## Volume per atom of SrCl2 (fluorite) as a function of pressure

The aim was to find the pressure that brings the volume per atom of SrCl2 (fluorite) to 28.6 Å³, within 0.2 Å³. I calculated it with PET-OMat-S in UPET. I can only run the calculation at the following settings: 0, 1.5, 3 and 4.5 GPa.

At 0 GPa, the first run gives 29.1 Å³.
So far the value is too high. Since pressure lowers the volume per atom, I moved to 3 GPa, which gives 27.0 Å³.
The target lies between the results at 0 GPa and 3 GPa, so I ran 1.5 GPa, which lies between them. It gives 28.0 Å³.
No available setting meets the target. The results for the neighbouring settings 0 GPa and 1.5 GPa enclose 28.6 Å³, yet both fall outside the tolerance. I list 0 GPa as the closest, with 29.1 Å³, and linear interpolation between the two gives about 0.7 GPa.